## Search of crystals that contain germanium for a given maximum zone-centre phonon frequency without LO shift

This search looks for a crystal among 12 crystals that contain germanium whose maximum zone-centre phonon frequency without LO shift comes to 436.3 cm⁻¹, to within 30.0 cm⁻¹. Each is calculated in turn with PET-OMat-S in UPET 0.3.1.

Candidates with their known mean atomic mass:

| candidate | structure | mean atomic mass (u) |
|---|---|---|
| ScGeSbSe4 | Cmme | 79.32 |
| Zr10Ge7 | P-31m | 83.57 |
| Pd4SiGe | P4/mmm | 87.73 |
| MgGeB2C | Pmn2_1 | 26.11 |
| Co3Ge2S2 | R-3m | 55.17 |
| CuGeTeS | R3m | 73.96 |
| NiPtGe | Pm | 108.80 |
| Ni2Pt2SiGe | P4mm | 101.38 |
| V2GeSn | P3m1 | 73.31 |
| Si3Ge5 | P-43m | 55.93 |
| Zn2AuIrGe2 | R3m | 110.87 |
| WGeO5 | Amm2 | 48.07 |

Guide for the selection: in earlier results for crystals that contain germanium, mean atomic masses and maximum zone-centre phonon frequencies without LO shift mostly move in opposite directions. First candidate: WGeO5. Maximum zone-centre phonon frequency without LO shift: 847.8 cm⁻¹. The result is above target, so Zr10Ge7, with a higher mean atomic mass of 83.57 u, is next. It gives 268.4 cm⁻¹. Line through the last two results: mean atomic mass ≈ 73.28 u. Nearest candidate left is V2GeSn at 73.31 u. It gives 311.6 cm⁻¹. The result is below target, so Si3Ge5, with a lower mean atomic mass of 55.93 u, is next. It gives 391.5 cm⁻¹. Linear estimate: mean atomic mass near 46.19 u. Co3Ge2S2, at 55.17 u, is nearest among those left and gives 440.2 cm⁻¹. Target met. This crystal ends the search after five runs.